Which of these 15 crystals that contain aluminium has a minimum direct gap of 0.496 eV, within 0.100 eV? We calculate the minimum direct gap one candidate at a time with PBEsol in the unnamed plane-wave code. For each candidate, the formation energy is known from calculations done before. The values are:

\begin{tabular}{lr}
\hline
candidate & formation energy (eV/atom) \\
\hline
YAlN2 (P-6m2) & -1.140 \\
Al4As3P (Amm2) & -0.467 \\
LaScAl2O6 (P-3m1) & -3.155 \\
AlInO3 (P6\_3/mmc) & -2.336 \\
Sc4Al2GaInN8 (P2/m) & -1.246 \\
AlAuAsBr (Cc) & -0.359 \\
NaLiAl2O4 (C222\_1) & -2.653 \\
AlCuC2O6 (R-3) & -1.613 \\
Al5InN6 (P31m) & -1.208 \\
LaAl2BiO6 (P4\_2/mcm) & -2.769 \\
AlGaAu2S4 (I-4) & -0.493 \\
LaYAl2O6 (P4/mmm) & -3.345 \\
AlInBN3 (P3m1) & -0.425 \\
GaAlN2 (C2/m) & -0.736 \\
AlGa2Sb3 (C222\_1) & -0.120 \\
\hline
\end{tabular}

Earlier results for crystals that contain aluminium show that those with a higher formation energy mostly have a smaller minimum direct gap. We use this to guide the choice. Our first calculation, for LaScAl2O6, gives 3.883 eV. The value is too high, so we went for AlInBN3, which has a higher formation energy of -0.425 eV/atom. It gives 1.048 eV. Too high. Going to a higher formation energy, we tried AlGa2Sb3 (-0.120 eV/atom) and got 0.449 eV. This is the one we were looking for, found after three runs.